A survey of scandium-doped crystals that contain carbon for a chosen change in volume per atom

Which of 9 scandium-doped crystals that contain carbon has a change in volume per atom of 0.67 %, within 0.05 %? The change in volume per atom is determined for one candidate at a time with VASP 6.6.1 using PBE. For each of the candidates, the distance to the site's neighbours has already been calculated in earlier work, and these values are collected in the table below.

| candidate | crystal structure | defect | mean distance to neighbours (Å) |
|---|---|---|---|
| ZrNb3C4 | R-3m | Sc-doped, cell of 32 atoms | 2.2866 |
| Si3SnC4 | P3m1 | Sc-doped, +1.5% biaxial strain in the (0001) plane, cell of 32 atoms | 2.1563 |
| HfNb3Al2C2 | P3m1 | Sc-doped, cell of 32 atoms | 2.2583 |
| HfTi2C3 | P-3m1 | Sc-doped, cell of 24 atoms | 2.2890 |
| TiSiC2 | P3m1 | Sc-doped, cell of 36 atoms | 2.1854 |
| Hf2TaWC3 | R3m | Sc-doped, cell of 28 atoms | 2.2840 |
| ZrSiC2 | P3m1 | Sc-doped, cell of 32 atoms | 2.1727 |
| HfC | rock salt | Sc-doped, cell of 32 atoms | 2.3446 |
| YB2C2 | P4/mbm | Sc-doped, cell of 40 atoms | 2.6748 |

Since earlier results for scandium-doped crystals that contain carbon show that those with a larger distance to the site's neighbours mostly have a smaller change in volume per atom, the distance to the site's neighbours of each candidate offered a guide to where its change in volume per atom would lie.

The first candidate is Sc-doped TiSiC2, whose change in volume per atom comes out as 1.13 %. Because the last value is too high, Sc-doped ZrNb3C4 is chosen next for its larger distance to the site's neighbours of 2.2866 Å, yielding 0.40 %. A straight line through the last two points indicates a distance to the site's neighbours of about 2.2492 Å, and Sc-doped HfNb3Al2C2, whose distance to the site's neighbours of 2.2583 Å is the nearest among the rest, returns 0.65 %. This crystal is therefore the one that was sought, and the search ended there.